The task is to find a crystal with a change in volume per atom of 2.784 %, within 0.070 %, among 9 indium-doped crystals. Each candidate is calculated separately with PET-MAD-S 1.6 in UPET. The distance to the site's neighbours of each candidate has been calculated before. The table that follows reports these results.

| candidate | crystal structure | defect | mean distance to neighbours (Å) |
|---|---|---|---|
| AlN | rock salt | In-doped, cell of 32 atoms | 2.160 |
| GaAlP2 | Cm | In-doped, cell of 32 atoms | 2.510 |
| Si7Sn | P-43m | In-doped, cell of 32 atoms | 2.577 |
| MgO | wurtzite | In-doped, cell of 36 atoms | 2.083 |
| HfNbO4 | P-4m2 | In-doped, cell of 24 atoms | 2.106 |
| ZnHgSe2 | P3m1 | In-doped, cell of 32 atoms | 2.633 |
| Al3Ag | C2/m | In-doped, cell of 36 atoms | 2.901 |
| Si5GeSn2 | P3m1 | In-doped, cell of 32 atoms | 2.561 |
| SiGeO4 | Cmmm | In-doped, +1.6% biaxial strain in the (001) plane, cell of 24 atoms | 2.063 |

Among indium-doped crystals, a larger distance to the site's neighbours has in earlier results mostly gone together with a smaller change in volume per atom. The search draws on this tendency.

The first candidate is In-doped GaAlP2. Its change in volume per atom comes out as 1.551 %. This is too low, so a crystal with a smaller distance to the site's neighbours comes next. It is In-doped HfNbO4, with a distance to the site's neighbours of 2.106 Å, and it gives 1.093 %. Against the rule of thumb, In-doped HfNbO4 lies further from the target than before. The distance to the site's neighbours is therefore not the only influence. The search goes on. Since the value is too low, the next candidate should have a smaller distance to the site's neighbours. For In-doped SiGeO4 (2.063 Å), the result is 2.802 %. With this result the target is met within the tolerance. This crystal is the answer, and the search took three runs.